### Which of the crystals that contain magnesium has the wanted effective hole mass?

We look for an effective hole mass of 0.45 mₑ, to within 0.05 mₑ, among 9 crystals that contain magnesium, calculating the candidates one by one with PBE in SIESTA.

Earlier calculations provide the band gap of every candidate. We collect them in the following table.

| candidate | structure | band gap (eV) |
|---|---|---|
| Mg3CdHg2Te6 | Pm | 0.813 |
| MgCN2 | R-3m | 3.602 |
| Mg4Zn3O7 | R-3m | 1.959 |
| MgSiGeSnN4 | P1 | 1.503 |
| MgZn2CdO4 | P3m1 | 0.610 |
| Mg6ZnCd3O10 | Pm | 1.750 |
| CsMgF3 | cubic perovskite | 6.583 |
| MgHgTe2 | P3m1 | 0.521 |
| MgZn3O4 | Amm2 | 1.430 |

Previous results for crystals that contain magnesium point to a simple trend, in which those with a larger band gap mostly also have a larger effective hole mass. The choice of candidates follows this trend.

Our first choice is MgSiGeSnN4. Its effective hole mass is 2.47 mₑ.

That is too high, so next comes a crystal with a smaller band gap: MgHgTe2, whose band gap is 0.521 eV. It gives 0.15 mₑ.

The straight line through the last two results meets the target at a band gap of about 0.648 eV, so MgZn2CdO4, with 0.610 eV, comes next. It gives 0.74 mₑ.

No untried candidate has a band gap between 0.521 eV and 0.610 eV, which is where the results so far and the search rule place the wanted crystal. The search therefore closes here, after three runs, with MgZn2CdO4's 0.74 mₑ as the closest result.